### Matching a wanted density of states near the Fermi level within a set of crystals that contain vanadium

Among 15 crystals that contain vanadium, a crystal with a density of states near the Fermi level of 0.733 states/eV per atom, within 0.030 states/eV per atom, is sought. The candidates are calculated individually with PBEsol in VASP.

Earlier calculations provide the mean nearest-neighbour distance for every candidate, as given in the following table.

```
candidate  structure  mean nearest-neighbour distance (Å)
Nb4VN5        I4/mmm                               2.1254
V2GeC       P6_3/mmc                               2.1650
V6CN2          P-31m                               1.9760
TaV2N3         P-3m1                               2.0775
VW3CN3          P3m1                               2.1456
LuVMo2          P2/m                               2.6467
Hf2VRu        P4/mmm                               2.7810
VCrSe2         P-3m1                               2.5480
Nb3V3Si2         R32                               2.4996
Li2VFeS4        C2/m                               2.3466
Zr2V2ReW        C2/m                               2.7477
VWO4            Cmmm                               1.9387
Ti2VC2N         I4mm                               2.0856
VMnSbAs         P3m1                               2.5171
HfTaVN3          P-6                               2.0911
```

Earlier results for crystals that contain vanadium show that those with a larger mean nearest-neighbour distance mostly also have a higher density of states near the Fermi level. This relation guides the choice of the next candidate.

Nb3V3Si2 is calculated first. Its density of states near the Fermi level is 1.411 states/eV per atom. Since the value exceeds the target, the next candidate has a smaller mean nearest-neighbour distance. This is VWO4 (1.9387 Å), which yields 0.549 states/eV per atom. From the last two results, a straight line indicates a mean nearest-neighbour distance of roughly 2.0584 Å. TaV2N3, whose mean nearest-neighbour distance of 2.0775 Å is nearest among those left, gives 0.709 states/eV per atom. This crystal therefore meets the requirement, and the search concludes after three runs.